Among 10 crystals of four elements, one with an effective hole mass of 0.767 mₑ, within 0.100 mₑ, is sought. Calculations with PBE in CP2K are run one candidate at a time. These calculations start from structures relaxed with a different method, PBEsol. We start from known values of the minimum direct gap. Earlier calculations give them for all candidates, as listed below.

| candidate | minimum direct gap (eV) |
|---|---|
| BaTiAl2O6 (P2_1/m) | 2.020 |
| Ba2ScTaO6 (P4/mmm) | 1.331 |
| Hf2SiGeO8 (P3m1) | 3.738 |
| TiWH2O6 (R3) | 2.501 |
| CsTlGe2Cl6 (P4/mmm) | 0.612 |
| Mg2Zn3SeS4 (R3m) | 1.816 |
| BaTaSbO6 (P312) | 2.755 |
| HfTiSn2O8 (I-42m) | 2.455 |
| NaGeNO (Pca2_1) | 3.079 |
| SnPbBi2O6 (Pmm2) | 1.093 |

We choose candidates using a trend in earlier results for crystals of four elements. In these, the effective hole mass is mostly larger when the minimum direct gap is larger.

1. Ba2ScTaO6 is the first candidate. It gives 1.619 mₑ.
2. Too high. A crystal with a smaller minimum direct gap is next. CsTlGe2Cl6 has 0.612 eV and gives 0.062 mₑ.
3. A straight line through the last two points suggests a minimum direct gap of about 0.938 eV. The candidate left that comes nearest is SnPbBi2O6, with 1.093 eV. It gives 1.018 mₑ.

The search is complete, and it found nothing. Following the search rule, the wanted crystal should have a minimum direct gap from 0.612 eV to 1.093 eV. Not one of the untried candidates lies in this span. Over three runs, the closest value was 1.018 mₑ, for SnPbBi2O6.